For HgSnTeSe (Ima2), the pressure is varied until the density is within 0.070 g/cm³ of 8.500 g/cm³. The runs use PBE in CP2K. No runs can be made at settings other than 0, 1.5, 3 and 6 GPa.

At 3 GPa, the first calculation gives 8.030 g/cm³.

The next run uses 6 GPa and gives 8.541 g/cm³. It was chosen because the value so far is too low and pressure raises the density.

With this result the target of 8.500 g/cm³ is met within the tolerance, after two runs in total.

An interpolation between the runs puts the exact value of 8.500 g/cm³ at about 5.76 GPa.